**Selection of a crystal by volume per atom from crystals that contain cobalt**

This search looked for a volume per atom of 18.09 Å³, within 0.40 Å³, among 14 crystals that contain cobalt. The volume per atom was computed candidate by candidate with SevenNet-0 in SevenNet.

The candidates and their known mean atomic masses are listed below.

```
candidate             mean atomic mass (u)
FeCoB2 (Pmn2_1)                       34.1
Mn5In6Co (Immm)                       85.2
CoRu (R-3m)                           80.0
ZnCo3F8 (P2/m)                        32.8
Al6Co2Pt2RhRu (I4mm)                  72.8
Co2PtSi6 (I4/mmm)                     53.5
ZnCoTe2 (R3m)                         94.9
TiAl2CoNi2 (P3m1)                     46.4
TiTaCo2 (P4/mmm)                      86.7
Al6CoNiRu4 (Cmmm)                     57.0
Co3Cu (R-3m)                          60.1
Co2Ge (Pnma)                          63.5
FeCoB (Cm)                            41.9
ScTaMnCo (P4mm)                       84.9
```

Among crystals that contain cobalt, a higher mean atomic mass had mostly gone with a larger volume per atom in earlier results. The search used this as a guide, within crystals that contain cobalt only.

1. Candidate 1, Mn5In6Co, gave a volume per atom of 19.46 Å³.
2. Too high. A lower mean atomic mass was sought, and CoRu, at 80.0 u, gave 12.43 Å³.
3. Below target, so the search moved to a higher mean atomic mass: ScTaMnCo (84.9 u) gave 14.39 Å³.

After three runs, no crystal was found. The results and the search rule placed the mean atomic mass of the wanted crystal between 84.9 u and 85.2 u, and none of the remaining candidates lay in that interval. The nearest value came from Mn5In6Co, with 19.46 Å³.